PBE calculations in VASP are run one candidate at a time to find which of 12 crystals that contain arsenic has a volume per atom of 31.343 Å³, within 0.600 Å³.

The table lists the mean atomic mass of each candidate, which is already known.

```
candidate              mean atomic mass (u)
Al2In6SbAs7 (Amm2)                     86.8
DyCr2BAs (Cmcm)                        70.4
AlIn3AsP3 (R3m)                        67.4
AlIn4As5 (R3m)                         86.1
AlInBiAs (R3m)                        106.4
Ga6AsP5 (C2)                           54.0
RbNdFe4As4 (P4/mmm)                    75.3
AlGa4As5 (I-4m2)                       68.0
AlIn2AsN4 (Pm)                         48.4
RbNi2As2 (I4/mmm)                      70.5
TiAl2GaSb2As2 (P-4m2)                  70.6
AlGaIn4AsP5 (Cm)                       65.5
```

The choice is guided by earlier results for crystals that contain arsenic: those with a higher mean atomic mass mostly have a larger volume per atom. The first candidate is AlGa4As5, with a volume per atom of 23.730 Å³. Too low. Next comes Al2In6SbAs7, whose mean atomic mass is higher at 86.8 u, and it gives 28.805 Å³. Since the result is too low, AlInBiAs is chosen for its higher mean atomic mass (106.4 u). It gives 31.316 Å³. This matches the target of 31.343 Å³ within the tolerance, and after three runs the crystal sought has been found.